# Films that contain gallium: picking one by its minimum direct gap

Among 11 films that contain gallium, we want the one that reaches a minimum direct gap of 0.84 eV, within 0.10 eV. We compute the minimum direct gap with r2SCAN in the unnamed code, one crystal after another. Earlier calculations tell us the mean nearest-neighbour distance of all the candidates. Let us write them down.

```
candidate             crystal structure                     film  mean nearest-neighbour distance (Å)
Al2GaAsP2(010)                     Imm2                    5.9 Å                                 2.36
NbGaO4(001)                        P2/c                    9.9 Å                                 1.88
Sr2TaGaO6(100)                     I4/m                   11.1 Å                                 2.03
Al3GaP2N2(11-20)                   P3m1                    8.7 Å                                 2.03
GaIn2P3(11-20)                     P3m1                   10.1 Å                                 2.44
Al5Ga5In5Sb6As9(010)                  –  10 Å, Sb at the surface                                 2.52
Al3GaO6(11-20)                      R-3                    7.3 Å                                 1.77
Ga4SbAsP2(11-20)                    R3m                   10.2 Å                                 2.39
Ga2InP3(10-10)                   P6_3mc                    3.4 Å                                 2.32
GaInBiAs(11-20)                     R3m                   13.2 Å                                 2.57
Ga2In3As3P2(11-20)                  R3m                    8.2 Å                                 2.47
```

Among films that contain gallium, a larger mean nearest-neighbour distance mostly goes with a smaller minimum direct gap, judging by earlier results. That guides our choice here.

We try Al3GaO6(11-20) first and find 3.88 eV. That is too high, so we pick a crystal with a larger mean nearest-neighbour distance: Ga2In3As3P2(11-20), at 2.47 Å, which gives 1.50 eV. The result is above the target, so we go for a larger mean nearest-neighbour distance. With GaInBiAs(11-20), at 2.57 Å, we get 0.48 eV. A straight line through the last two results puts the target at a mean nearest-neighbour distance of about 2.53 Å. Of the crystals left, Al5Ga5In5Sb6As9(010) comes nearest, at 2.52 Å, and gives 0.77 eV. So this is the crystal we are looking for, and we stop after four runs.